This search fixes the share of Na replaced by Li for which Na5ReO6 (C2/m) reaches a lattice parameter a of 5.51 Å, give or take 0.03 Å. Calculations: SevenNet-0, SevenNet. The setup allows runs at 0, 40, 80 and 100 % and at no other settings.

The run at 80 % gives 5.18 Å. Below target, direction unknown. Second run at 0 %: 5.76 Å. The linear estimate from the last two runs points to 34 %. We run at 40 %, the closest setting we have, and get 5.49 Å. The result falls within the tolerance, and the search ends.